## Matching a desired density of states near the Fermi level within crystals that contain tin

Among 10 crystals that contain tin, we look for one with a density of states near the Fermi level of 0.157 states/eV per atom within 0.020 states/eV per atom. The density of states near the Fermi level is calculated for one candidate at a time with rev-vdW-DF2 in CP2K 2026.2. The structures were not relaxed with the method used here but with r2SCAN+rVV10. The mean atomic mass is available for all candidates and appears in the following table.

| candidate | mean atomic mass (u) |
|---|---|
| Sn2TeSe3 (P3m1) | 100.3 |
| ReSnTe4 (P3m1) | 135.9 |
| WSnTe4 (P3m1) | 135.5 |
| MoSnTe4 (P3m1) | 120.8 |
| WSnSe4 (P3m1) | 103.1 |
| HfSnTe2Se2 (P3m1) | 118.4 |
| Si4Ge2SnC3 (Imm2) | 41.2 |
| WSnSe2S2 (P3m1) | 87.4 |
| Si2SnC3 (P3m1) | 35.2 |
| SnTeSe (P6_3mc) | 108.4 |

Earlier results are available for crystals that contain tin. They show that the density of states near the Fermi level mostly rises with the mean atomic mass, so a higher mean atomic mass points to a higher density of states near the Fermi level. This guides the selection.

The search starts with SnTeSe, which gives 0.582 states/eV per atom. Too high a result calls for a lower mean atomic mass. The candidate Si4Ge2SnC3, at 41.2 u, gives 0.158 states/eV per atom. This crystal meets the target within the tolerance. The search is complete.